This part of the report searches 9 yttrium-doped crystals that contain oxygen for one with a change in volume per atom of 1.54 %, within 0.07 %, and the change in volume per atom of each candidate is calculated in turn with PBEsol in the unnamed plane-wave code. The following table summarises the distance to the site's neighbours of each candidate as known from earlier calculations.

| candidate | crystal structure | defect | mean distance to neighbours (Å) |
|---|---|---|---|
| Zr2HfTiO8 | C222 | Y-doped, cell of 36 atoms | 2.219 |
| CaSO4 | Cmcm | Y-doped, cell of 48 atoms | 2.454 |
| ZrHf3O8 | P-42m | Y-doped, cell of 48 atoms | 2.235 |
| BaZrO3 | I4/mcm | Y-doped, cell of 40 atoms | 2.204 |
| SrNb3O6 | R3m | Y-doped, cell of 70 atoms | 2.573 |
| VO2 | P4_2/mnm | Y-doped, cell of 24 atoms | 2.183 |
| Hf3TiO8 | P-43m | Y-doped, cell of 48 atoms | 2.112 |
| ScNbO4 | P2/c | Y-doped, cell of 24 atoms | 2.236 |
| ZrSiO4 | I4_1/amd | Y-doped, cell of 48 atoms | 2.301 |

Earlier results for yttrium-doped crystals that contain oxygen show that those with a larger distance to the site's neighbours mostly have a smaller change in volume per atom, and this trend was used to guide the choice of candidates.

I started with Y-doped Hf3TiO8, and its change in volume per atom comes out as 1.72 %. Since the result is too high, I chose a crystal with a larger distance to the site's neighbours next, namely Y-doped BaZrO3 (2.204 Å), and it gives 1.62 %. A straight line through the last two results puts the target at a distance to the site's neighbours of about 2.278 Å. Of the remaining candidates, Y-doped ZrSiO4 comes closest with 2.301 Å, and it gives 1.52 %. Since this result lies within the tolerance, this crystal is the one being looked for, and the search was complete after three runs.